This search looked for a mean nearest-neighbour distance of 2.62 Å, within 0.02 Å, among 9 crystals of space group I4/mmm that contain carbon. The mean nearest-neighbour distance was computed candidate by candidate with PBEsol in Quantum ESPRESSO 7.5. Known values of the mean atomic mass for the candidates were as follows.

```
candidate  mean atomic mass (u)
Hf4Sb4C                   134.8
TiTa2C3                    74.3
Hf2TaC3                    95.7
Sc2BC2                     24.9
Nb2Si2C3                   39.7
HfTa2C3                    96.1
Zr2HfCN2                   66.8
ZrTa2C3                    81.5
MgC2                       16.1
```

The search drew on earlier results for crystals of space group I4/mmm that contain carbon, in which a higher mean atomic mass mostly coincided with a larger mean nearest-neighbour distance. The first candidate was MgC2, with a calculated mean nearest-neighbour distance of 1.57 Å. The result lay below the target. The next candidate, Hf4Sb4C, had a higher mean atomic mass (134.8 u) and gave 2.61 Å. The search ended with Hf4Sb4C, which gave 2.61 Å and met the target.